**Matching a target energy above the bulk within a set of sheets that contain iodine**

Which of 12 sheets that contain iodine has an energy above the bulk of 0.30 J/m², within 0.01 J/m²? We calculate the energy above the bulk with PET-MAD-S 1.6+D3(BJ) in UPET, one candidate at a time.

The table lists the mean nearest-neighbour distance for each candidate. These values come from earlier calculations.

```
candidate            form  mean nearest-neighbour distance (Å)
MgPb3I8          2 layers                                 3.11
KYI2F2           3 layers                                 2.63
BiTeI        single layer                                 3.11
BiSbI6       single layer                                 3.04
CuI              5 layers                                 2.64
Tl2Pt4Bi3I3  single layer                                 2.75
PbI2             2 layers                                 3.24
Ga2Te2ICl        4 layers                                 2.45
ZnAl2P2I2        2 layers                                 2.39
TiIN         single layer                                 2.27
BiI3         single layer                                 3.09
Be2PI        single layer                                 2.19
```

Earlier results for sheets that contain iodine give a useful rule. A larger mean nearest-neighbour distance mostly comes with a lower energy above the bulk. So the mean nearest-neighbour distance guides the choice.

We start with TiIN. The result is 0.36 J/m².

This is too high. So the next crystal should have a larger mean nearest-neighbour distance. We take Ga2Te2ICl, with mean nearest-neighbour distance 2.45 Å. It gives 0.21 J/m².

From a straight line through the two most recent points, a mean nearest-neighbour distance of about 2.34 Å is expected to meet the target. Among those left, ZnAl2P2I2 (2.39 Å) is nearest, and its result is 0.30 J/m².

This is the crystal we wanted. It took three runs.